This section determines the biaxial strain in the (001) plane required for Rb2Pd3Se4 (Fddd) to reach a minimum direct gap of 0.931 eV within 0.007 eV. All runs were performed in VASP at the PBEsol level. Only the settings -1.5, -0.75, 0, +0.75 and +1.5 % can be used for the runs.

The search was started at 0 %, where a value of 0.965 eV was obtained. As the result lies above the target and the trend is not yet known, a second point was calculated at +1.5 %, with the result 1.031 eV. Joining the last two results by a straight line puts the target at roughly -0.77 %. At -0.75 %, the nearest available setting, the result was 0.932 eV. This lies within the tolerance, and the search was completed.